Maximum zone-centre phonon frequency without LO shift across crystals that contain calcium: locating a wanted value

The task is to find which of 11 crystals that contain calcium has a maximum zone-centre phonon frequency without LO shift of 598.9 cm⁻¹, within 20.0 cm⁻¹. The maximum zone-centre phonon frequency without LO shift is calculated for one candidate at a time with vdW-DF-cx in SIESTA. To guide the choice, here is the mean atomic mass of every candidate, known before the search.

\begin{tabular}{lr}
\hline
candidate & mean atomic mass (u) \\
\hline
CaCdO2 (P4/mmm) & 46.12 \\
CaAuAs (P6\_3/mmc) & 103.99 \\
CaZnTeSe (R3m) & 78.01 \\
CaBr2 (Pnnm) & 66.63 \\
SrCaF4 (P4/nmm) & 33.95 \\
Ca2N (R-3m) & 31.39 \\
CaCuO2 (P4/mmm) & 33.91 \\
Ca4Bi2O (I4/mmm) & 84.90 \\
CaCoO2 (P4/mmm) & 32.75 \\
CaZnTe2 (R-3m) & 90.16 \\
CaAl2S4 (spinel) & 31.75 \\
\hline
\end{tabular}

In earlier results for crystals that contain calcium, the maximum zone-centre phonon frequency without LO shift has mostly been lower where the mean atomic mass is higher, so the mean atomic mass serves as a guide for picking candidates.

The first candidate is CaAuAs, and its maximum zone-centre phonon frequency without LO shift comes out as 227.3 cm⁻¹.

That is too low, so the next candidate has a lower mean atomic mass: CaCuO2, with 33.91 u. It gives 587.9 cm⁻¹.

Since this matches 598.9 cm⁻¹ within the tolerance, the search ends with this crystal.